The aim is to find the pressure at which the density of Co3Ni2Pd5 (P3m1) reaches 10.40 g/cm³, to within 0.02 g/cm³. The density is calculated with PBE in VASP. Calculations are available only at the following settings: 0, 2.5, 5 and 7.5 GPa.

The first run, at 0 GPa, gives 10.27 g/cm³. It is known that pressure raises the density. With the current value too low, the next run therefore uses 5 GPa and returns 10.55 g/cm³. On a straight line through the two latest runs, the target falls at about 2.3 GPa. At 2.5 GPa, the nearest setting, the value is 10.41 g/cm³. This value is acceptable, being within the tolerance, and the search concludes with three runs in all.